# Selecting from crystals of space group P4/mmm by formation energy

This search asks which of 11 crystals of space group P4/mmm reaches a formation energy of −0.451 eV/atom, within 0.090 eV/atom. The formation energy is computed for a single candidate at each step, with MACE-MPA-0 in MACE 0.3.16.

For each candidate, the mean nearest-neighbour distance is known from earlier calculations and appears below.

```
candidate,mean nearest-neighbour distance (Å)
MgSc2GeO6,1.9714
MnFeCo2,2.4690
LaLuAl2O6,2.0104
NaGdGa6,2.9870
Ca2Cd2SO3,2.3417
TiNbPb2O6,2.1614
TiCrC2,2.0832
FeCoNiPt,2.5505
Ta5Nb2Ru7,2.7273
La2Ga8Co,2.8440
ZrSn2Pb3O9,2.2366
```

Among crystals of space group P4/mmm, a larger mean nearest-neighbour distance has mostly gone with a higher formation energy in earlier results, which helps us decide what to try.

1. For NaGdGa6, the first candidate, we obtain −0.263 eV/atom.
2. We need to come down, so we try a smaller mean nearest-neighbour distance: La2Ga8Co at 2.8440 Å, which gives −0.462 eV/atom.

This is close enough, so the search ends with this crystal after two runs.